**On the biaxial strain in the (001) plane required for a given volume per atom of KNaCo4Se4 (C2/m)**

To find the biaxial strain in the (001) plane at which KNaCo4Se4 (C2/m) has a volume per atom of 19.48 Å³ (within 0.03 Å³), I ran a series of SevenNet-l3i5 calculations in SevenNet 0.13.0. It should be said that the calculations are restricted to -1.5, -0.75, 0, +0.75 and +1.5 %.

At 0 %, the calculation gives 19.33 Å³.

At this point the result is too low. It is known that stretching a crystal usually gives it more volume, so the search moves to +0.75 %. This gives 19.49 Å³.

This lies within the tolerance, so the search ends here.

If one interpolates between the runs, a value of exactly 19.48 Å³ corresponds to about +0.703 %.